The aim was to find the biaxial strain in the (010) plane that brings the in-plane stress of Pt2SiGe (Pmn2_1) to 2.783 GPa, within 0.300 GPa. I calculated it with PBE in VASP. Only the settings -1.5, -0.75, +0.75 and +1.5 % are open to calculation here.

A first calculation at −1.5 % gives −3.146 GPa. The current value is too low. From physics, more stretching needs more tensile stress. The next setting is therefore +0.75 %, and there the value is 1.420 GPa. The linear estimate from the last two runs is about +1.42 %. I used +1.5 %, the nearest setting available, and it gives 2.904 GPa. That result lies close enough to the target of 2.783 GPa, and the search stops after three runs.